### Picking a crystal by band gap from among crystals of space group I-4

Among 10 crystals of space group I-4, we are looking for one with a band gap of 1.4 eV, within 0.1 eV. We compute the band gap for one crystal after another, using PBE+D3 in SIESTA. Earlier calculations give us the volume per atom of every candidate, as listed here:

```
candidate   volume per atom (Å³)
ZnGa2Te4                  30.278
AlGa4P5                   20.800
LiH2N                      7.665
Ga5AsP4                   21.445
AlGa4Sb5                  29.795
AlGaAg2Te4                30.942
Ga2CdS4                   22.710
Cu2HgSiSe4                23.086
AlGa4As5                  23.596
AlGa4N5                   11.458
```

Earlier results for crystals of space group I-4 show that those with a larger volume per atom mostly have a smaller band gap, and we use this to guide the choice.

Starting with AlGaAg2Te4, the band gap is 0.8 eV. This is below the target. The next crystal is AlGa4As5, whose volume per atom of 23.596 Å³ is smaller. It gives 0.7 eV. With AlGa4As5 we actually got further from the target, which the rule of thumb didn't predict. Clearly the volume per atom doesn't decide everything. As the result falls short of the target, AlGa4P5, with a smaller volume per atom of 20.800 Å³, is calculated next and gives 1.7 eV. If we draw a straight line through the last two points, the target sits near a volume per atom of 21.639 Å³. The nearest remaining candidate is Ga5AsP4, at 21.445 Å³, which gives 1.4 eV. That settles it: this is the crystal we were looking for, found after four runs.